We look for the biaxial strain in the (001) plane that brings the mean nearest-neighbour distance of CsRbSr2Cl6 (Amm2) to 2.9975 Å, to within 0.0008 Å, calculating with PBE in GPAW. The settings available for the runs were -1, -0.5, 0, +0.5 and +1 %, and no others.

We start at -1 %, which gives 2.9941 Å. The value so far is too low. Since stretching a crystal usually moves its atoms apart, the next setting should lie on the side that corrects this, so we try -0.5 %, which gives 2.9978 Å. With this result inside the tolerance, we can stop the search. To hit 2.9975 Å exactly, interpolation between the runs suggests about -0.541 %.